Out of 16 crystals that contain sulfur, I looked for one with a mean nearest-neighbour distance of 2.4612 Å, within 0.0100 Å. Each candidate was calculated in turn using r2SCAN+D3(BJ) in VASP. Below is a table of the candidates with their mean atomic mass, which is already known.

```
candidate          mean atomic mass (u)
PtS2 (Pa-3)                       86.40
PtSeS (R3m)                      102.04
WMo3Te7S (Pm)                    116.41
GaInS3 (P6_3/mmc)                 56.14
Si2Sb2Te3S3 (P1)                  77.87
Mo2Se3S (P2/m)                    76.81
Zn2SO4 (P2/c)                     32.40
HfPt2TeSeS4 (Cm)                 100.38
Mo3SnS8 (P-6m2)                   55.25
Sn2CS2 (I4/mmm)                   62.71
ZrTeS2 (Pm)                       70.74
In4Te3S3 (C2/m)                   93.83
BiSCl (Pnma)                      92.16
ZrSeS (C2/m)                      67.42
Sb4Te4SeS (Cm)                   110.85
Nb3MoSeS7 (P3m1)                  56.50
```

Previous results indicate that, for crystals that contain sulfur, those with a higher mean atomic mass tend to have a larger mean nearest-neighbour distance as well. I used this to select the candidates.

First, WMo3Te7S was calculated, and the result is 2.6798 Å. As this is too high, a crystal with a lower mean atomic mass was needed, and In4Te3S3, at 93.83 u, gives 2.6644 Å. Since the result is too high, I moved to Mo2Se3S, whose mean atomic mass is lower at 76.81 u, and this gives 2.4623 Å. Since this is within the tolerance, the search ended here with the crystal that was being looked for, having needed three runs.